# Matching a target effective hole mass within crystals that contain yttrium

The aim is to identify, among 8 crystals that contain yttrium, a crystal with an effective hole mass of 0.714 mₑ within 0.020 mₑ, calculating the effective hole mass of one candidate after another with PBEsol in FLEUR MaX-R8.1.

For each candidate the band gap is already known from earlier calculations, and these values are collected in the following table.

| candidate | structure | band gap (eV) |
|---|---|---|
| YSc4AlIn2N8 | Pm | 0.8 |
| LuYO3 | P3m1 | 4.2 |
| YPtSb | half-Heusler | 0.4 |
| YInN2 | P-4m2 | 0.5 |
| LuYAl2O6 | P-3m1 | 3.5 |
| YSc3InN5 | R3m | 0.5 |
| YAlO3 | Imma | 4.4 |
| Y5InN6 | P2/m | 0.6 |

Within crystals that contain yttrium, previous results suggest that a larger band gap usually comes with a larger effective hole mass, so the band gap serves as a guide.

The crystal YPtSb comes first, and its effective hole mass turns out to be 0.095 mₑ. Since the result lies below the target, the next candidate should have a larger band gap. The crystal LuYAl2O6, with 3.5 eV, gives 1.270 mₑ. Since the result lies above the target, the next candidate should have a smaller band gap. The crystal YSc4AlIn2N8, with 0.8 eV, gives 0.452 mₑ. The search ends here without a match. Taken together, the results so far and the rule that guided the search place the band gap of the wanted crystal between 0.8 eV and 3.5 eV, yet none of the untried candidates falls in that range. The closest value found was that of YSc4AlIn2N8, at 0.452 mₑ.